## Finding the strain along [001] under uniaxial stress at which Mg3Al2N4 (C2/c) has the required volume per atom

For Mg3Al2N4 (C2/c), the strain along [001] under uniaxial stress that gives a volume per atom of 11.23 Å³, within 0.02 Å³, is sought here with PBE in VASP. Calculations can be carried out only at the following settings: -3, -1.5, 0, +1.5 and +3 %.

The first run, at -1.5 %, gives 10.97 Å³.

It is known that stretching a crystal usually gives it more volume. With the current value too low, the search moves to 0 %, and the run returns 11.05 Å³.

Drawing a straight line through the last two results points to about +3.4 %. At +3 %, the nearest setting available, the result is 11.22 Å³.

This is within the tolerance of the target, and the search ends.